# Finding the share of Al replaced by In at which AlN (zinc blende) reaches a target band gap

Question: at which share of Al replaced by In does the band gap of AlN (zinc blende) reach 0.86 eV, within 0.10 eV? Calculations with PBEsol in GPAW answer it. Runs are possible only at 0, 25, 50, 75 and 100 %.

The first try uses 25 % and yields 2.47 eV. That is too high. One run does not show which way to go, so a second run follows at 75 %. It gives 0.48 eV.

The results at 25 % and 75 % bracket the target, so 50 %, between them, comes next and gives 1.11 eV. 50 % and 75 % sit next to each other in the list of settings. Their results enclose 0.86 eV, but each misses it by more than the tolerance. The search stops here with 50 % as the closest, at 1.11 eV. A straight line between the two points crosses the target near 60 %.